The question addressed here is which biaxial strain in the (010) plane gives AlGa2InO6 (Cm) a strain normal to the plane of -0.88 %, with a tolerance of 0.09 %. The answer is obtained from PBEsol calculations in VASP. Runs can be carried out at -1.5, -0.75, +0.75 and +1.5 % only.

An initial calculation at +0.75 % yields -0.46 %.

At this stage the result is too high. It is known that a crystal that is stretched in a plane usually gets thinner across it. The search therefore moves to +1.5 %, where the calculated value is -0.87 %.

As this lies within the tolerance, the search terminates here.